We want to find the strain along [100] under uniaxial stress at which W2Mo (Fmmm) has a transverse strain of −0.4 %, give or take 0.1 %. To find it, we run PBE in CP2K. We can only run the calculation at a fixed set of settings, namely -3, -1.5, +1.5 and +3 %.

We start at +3 % and get −0.8 %. The current value is too low. It is known that a crystal that is stretched in one direction usually shrinks across it. Following that, the next setting is +1.5 %, with a result of −0.4 %. This result is within the tolerance, which ends the search.